Task: find, among 8 crystals with the zinc-blende structure, a crystal whose melting point is 1286.2 K (tolerance 20.0 K). Method: r2SCAN, program: VASP, one candidate per run. A machine-learned potential gave a first melting point, which was then corrected to r2SCAN. Earlier calculations give the Debye temperature for each candidate, as listed below.

```
candidate  elastic Debye temperature (K)
AlAs                                 407
CdS                                  216
CdTe                                 161
InAs                                 248
HgS                                  158
GaAs                                 344
InSb                                 204
MgTe                                 198
```

For crystals with the zinc-blende structure, earlier results indicate that the melting point is mostly higher where the Debye temperature is higher. The choice of candidates follows this trend. For AlAs, the first candidate, the calculated melting point is 1951.0 K. Since the value exceeds the target, we move to a lower Debye temperature and take InAs, whose Debye temperature is 248 K. The result is 1287.6 K. This is the crystal that was looked for. The search took two runs.